You vary the biaxial strain in the (100) plane for Zn3CdHg2O6 (Cm) until its mean nearest-neighbour distance comes to 2.011 Å within 0.001 Å. The calculations run in CP2K 2026.2 with LDA. For this task, you pick your runs from -3, -1.5, 0, +1.5 and +3 % and from nothing else.

You start at 0 % and obtain 2.017 Å. The current value is too high. From physics we know that stretching a crystal usually moves its atoms apart, so -1.5 % is the sensible next choice. It yields 2.011 Å. That meets the target within the tolerance. The search ends here, after two runs.